To find the biaxial strain in the (110) plane that brings the volume per atom of TaNbC2 (P4/mmm) to 11.130 Å³ (tolerance 0.030 Å³), we ran a series of PBEsol calculations in GPAW. Only the settings -1, 0, +1 and +2 % are accessible in the present set of runs.

Starting from 0 %, we obtain 10.963 Å³. At this stage the result was too low. It is known that stretching a crystal usually gives it more volume, so +1 % was chosen next, giving 11.143 Å³. The result agrees with the target of 11.130 Å³ within the tolerance, so the search stopped here. A value of exactly 11.130 Å³ corresponds, by interpolation, to roughly +0.93 %.